### Finding among films with (110) faces that contain copper a crystal with a given work function

To find which of 11 films with (110) faces that contain copper reaches a work function of 4.79 eV within 0.03 eV, the candidates are calculated in turn with PBEsol in GPAW 26.7.0.

Before the search begins, the mean nearest-neighbour distance of each candidate is taken from earlier calculations and listed in the table that follows.

| candidate | crystal structure | film | mean nearest-neighbour distance (Å) |
|---|---|---|---|
| Ti2CuRu(110) | P4/mmm | 6.5 Å | 2.56 |
| AlNi2Cu(110) | Pmm2 | 4.2 Å | 2.43 |
| AlCu(110) | P4/mmm | 6.0 Å | 2.53 |
| LuInCu2(110) | Heusler | 9.1 Å | 2.75 |
| AlCoCu(110) | half-Heusler | 5.8 Å | 2.33 |
| CuAu2(110) | – | 9 Å, Cu at the surface | 2.57 |
| Al2CuRh(110) | P4/mmm | 6.3 Å | 2.54 |
| Al2NiCu(110) | P4/mmm | 4.1 Å | 2.47 |
| MgCuBi(110) | half-Heusler | 11.2 Å | 2.68 |
| MgCuSn(110) | half-Heusler | 10.9 Å | 2.63 |
| AlCo2Cu2(110) | Imm2 | 4.1 Å | 2.40 |

Earlier results for films with (110) faces that contain copper show that those with a larger mean nearest-neighbour distance mostly have a smaller work function. The next candidate is chosen with this in mind.

1. For the first candidate, MgCuSn(110), the calculation gives 4.27 eV.
2. The last result falls short of the target, so AlNi2Cu(110) is calculated next, with a smaller mean nearest-neighbour distance of 2.43 Å. It gives 4.89 eV.
3. By a straight line through the two latest results, the target lies near a mean nearest-neighbour distance of 2.46 Å. So next is Al2NiCu(110), at 2.47 Å: 4.78 eV.

This value matches 4.79 eV within the tolerance, so this crystal is the one that was looked for.